# Finding a target substitution energy among lead-doped crystals

My aim was to find a crystal among 8 lead-doped crystals with a substitution energy of 0.852 eV, allowing a deviation of 0.200 eV. Each candidate was calculated separately with MACE-MPA-0 in MACE. The following table shows the change in volume per atom of the candidates, as known from earlier calculations.

```
candidate,crystal structure,defect,change in volume (%)
AlIn3P4,P-42m,"Pb-doped, −2.4% biaxial strain in the (001) plane, cell of 32 atoms",1.98
BaIn2O4,P2_1/m,"Pb-doped, cell of 28 atoms",2.02
CaAl2Si2,P-3m1,"Pb-doped, cell of 30 atoms",2.58
SrAl2InAs,P3m1,"Pb-doped, cell of 30 atoms",1.61
Si4Ge3Sn,P3m1,"Pb-doped, cell of 32 atoms",0.41
Zr7HfN8,C2/m,"Pb-doped, cell of 32 atoms",2.29
WMoSi3Ge,P4mm,"Pb-doped, cell of 24 atoms",5.02
LaAlSi,I4_1md,"Pb-doped, cell of 30 atoms",2.17
```

I chose the next candidate based on earlier results for lead-doped crystals, where a larger change in volume per atom usually comes with a higher substitution energy.

The first candidate I calculated was Pb-doped CaAl2Si2, and its substitution energy came out as 1.630 eV. The value was too high. I therefore picked Pb-doped LaAlSi, with a smaller change in volume per atom of 2.17 %, and got 1.200 eV. I drew a straight line through my last two results, which reaches the target at a change in volume per atom of roughly 1.84 %. I therefore chose Pb-doped AlIn3P4, whose change in volume per atom is 1.98 %, and got 2.305 eV. For Pb-doped AlIn3P4, the value went in the wrong direction, which shows that the change in volume per atom alone does not decide the result. I kept on with the search. To bring the result down, I went to Pb-doped SrAl2InAs, which has a smaller change in volume per atom (1.61 %). Its result was 0.957 eV. So this is the crystal I was searching for, and I stopped at this point.